### A target basal-plane phonon-limited electron mobility at 300 K among crystals of space group I4/mmm

This record follows a search through 9 crystals of space group I4/mmm for a basal-plane phonon-limited electron mobility at 300 K of 609 cm²/(V s), within 10 cm²/(V s). Each candidate is calculated in turn with PBEsol, using Quantum ESPRESSO. The mobility also draws on other calculations: HSE06 bands from VASP, and GGA electron–phonon couplings from Quantum ESPRESSO. Earlier calculations provide the band gap for all candidates. They are collected here.

| candidate | band gap (eV) |
|---|---|
| Mg2ZnO3 | 2.371 |
| InO | 0.592 |
| MgC2 | 1.314 |
| Sc3AlN4 | 0.269 |
| Sc2AlN3 | 0.169 |
| Al2Os | 0.282 |
| Ca2BeN2 | 1.019 |
| Sc2GaN3 | 0.340 |
| Mg3ZnO4 | 2.491 |

Among crystals of space group I4/mmm, a larger band gap has mostly gone with a lower basal-plane phonon-limited electron mobility at 300 K in earlier results. We use this to pick the next candidate.

For the first candidate, Al2Os, the basal-plane phonon-limited electron mobility at 300 K comes out as 99 cm²/(V s). Too low. Moving to a smaller band gap, the search takes Sc2AlN3, at 0.169 eV, which returns 615 cm²/(V s). That matches the target of 609 cm²/(V s), so this crystal is the one sought.